### Finding the share of Ga replaced by Al that gives GaAs (zinc blende) a set volume per atom

Find, with PBE in GPAW, the share of Ga replaced by Al that gives GaAs (zinc blende) a volume per atom of 23.70 Å³ within 0.02 Å³. The calculations can be run at 0, 25, 50, 75 and 100 % and at no other setting.

The first run, at 0 %, gives 23.99 Å³.

Since the first run, at an end setting, already gave a value that is too high, only one side is left. Next: 50 %, giving 23.79 Å³.

Drawing a straight line through the last two results gives roughly 73 %. The closest setting, 75 %, yields 23.69 Å³.

This lies within the tolerance. Done after three runs.